Goal: a maximum zone-centre phonon frequency without LO shift of 334 cm⁻¹, within 20 cm⁻¹, among 14 crystals of four elements. Candidates are run singly with MACE-MPA-0 in MACE.

For each candidate, the mean nearest-neighbour distance is available from earlier calculations. The values are as follows.

| candidate | structure | mean nearest-neighbour distance (Å) |
|---|---|---|
| ZrHfSn2O8 | C2/m | 2.096 |
| ZnCdSnO3 | Pmm2 | 2.052 |
| ZrTaSiN | R3m | 2.323 |
| LiScIr4O8 | F-43m | 2.058 |
| ZrPtSiP | P4/nmm | 2.624 |
| Cd4SiSnO8 | F-43m | 1.963 |
| Mn2ZnCdS4 | Pm | 2.413 |
| CsAlTeS | Pmm2 | 2.668 |
| Mg4ZnCdAs4 | Pm | 2.651 |
| Sr3ZrTiO7 | I4mm | 2.155 |
| Sc2GaInS6 | P-6m2 | 2.510 |
| Ba2Sn2Te3Se3 | P-6m2 | 3.022 |
| La4ZnPdO8 | C2/m | 2.166 |
| CaRu2AsP | I4mm | 2.521 |

For crystals of four elements, earlier results link a larger mean nearest-neighbour distance to a lower maximum zone-centre phonon frequency without LO shift in most cases. This trend guides which candidate comes next.

First run: Mn2ZnCdS4, giving 297 cm⁻¹. ZrTaSiN follows, chosen for its smaller mean nearest-neighbour distance of 2.323 Å. Result: 343 cm⁻¹. This is close enough to 334 cm⁻¹. The crystal sought has been found after two runs.